## Searching among films that contain oxygen for a crystal with a chosen minimum direct gap

Calculations at the r2SCAN level in the unnamed code are used here to find, one by one, which of 10 films that contain oxygen has a minimum direct gap of 3.36 eV, within 0.10 eV.

Each candidate's mean nearest-neighbour distance, taken from earlier calculations, appears in the following table.

```
candidate,crystal structure,film,mean nearest-neighbour distance (Å)
Mg5Zn2O7(100),C2/m,9.4 Å,2.04
NbGaO4(100),I-4m2,7.6 Å,1.88
Ge2SnO6(001),C2/c,10.6 Å,1.79
Sr3SiO(100),Pnma,3.5 Å,2.57
SrCaTi2O6(100),I-42m,5.4 Å,1.95
Cs2O(11-20),R-3m,4.1 Å,2.64
ScInCdO4(11-20),R3m,3.5 Å,2.04
SrTa2O6(10-11),P-31m,10.4 Å,1.97
Li2GeO3(100),Cmc2_1,14.5 Å,1.79
Sr2TiO4(100),I4/mmm,9.7 Å,2.09
```

For films that contain oxygen, earlier results indicate that minimum direct gap mostly falls where mean nearest-neighbour distance is larger. The search uses this to pick candidates. The first candidate is SrCaTi2O6(100), with a minimum direct gap of 3.65 eV. Too high. Next is Mg5Zn2O7(100), whose mean nearest-neighbour distance of 2.04 Å is larger, with a result of 3.40 eV. That matches 3.36 eV closely enough, so the search stops after two runs.